The goal is to find the biaxial strain in the (010) plane at which the volume per atom of HfTiV2O8 (Pm) comes to 17.091 Å³, give or take 0.020 Å³. The tool for this is PBEsol, run in VASP. Runs were possible at a fixed set of values, namely 0, +0.8, +1.6 and +2.4 %.

The first run, at 0 %, gives 16.934 Å³. A known effect guides the next step: stretching a crystal usually gives it more volume. The value so far is too low. So the search moves to +1.6 %. That run gives 17.259 Å³. A straight line through the last two runs reaches the target at about +0.77 %. The nearest available setting is +0.8 %, which gives 17.105 Å³. That is within the tolerance, so the search ends here.